## Searching crystals that contain zirconium for one with the wanted bulk modulus

Here is the search for a bulk modulus of 156.1 GPa, within 6.0 GPa, among 17 crystals that contain zirconium. The bulk modulus was calculated for one candidate at a time, with PET-OMat-S in UPET 0.3.1. The candidates' formation energies, from calculations done earlier, are set out in this table:

| candidate | formation energy (eV/atom) |
|---|---|
| ZrTiAl6 (I4mm) | -0.430 |
| ZrWN (P3m1) | -0.673 |
| ZrTi2VN4 (P2/m) | -1.548 |
| ZrNbW2Si4 (Pm) | -0.353 |
| Zr4TiN5 (C2/m) | -1.779 |
| ZrHf3N4 (C2/m) | -1.816 |
| ZrHf3N4 (R-3m) | -1.814 |
| ZrMoSi (Fmmm) | -0.493 |
| Y2Zr3Hf2Ti (Fmm2) | 0.115 |
| ZrHfCN (P3m1) | -1.271 |
| ZrNi2IrSi4 (Pm) | -0.527 |
| Zr4Ni7Ge6 (Im-3m) | -0.626 |
| ZrTa3C4 (Pmm2) | -0.187 |
| Zr4HfTi2WN8 (I4/mmm) | -1.542 |
| Zr2PdPtSiGe (Pmm2) | -0.895 |
| ZrNb4N5 (C2/m) | -1.117 |
| ZrPdGe (half-Heusler) | -0.779 |

Earlier results for crystals that contain zirconium show that those with a higher formation energy mostly have a lower bulk modulus, and I used that to guide the choice. For ZrTi2VN4, the first candidate, the bulk modulus came out as 251.6 GPa. Since the result is above the target, I picked Zr4Ni7Ge6, whose formation energy is higher, at -0.626 eV/atom. It came out at 153.5 GPa. So this is the crystal in question, and the search ended after two runs.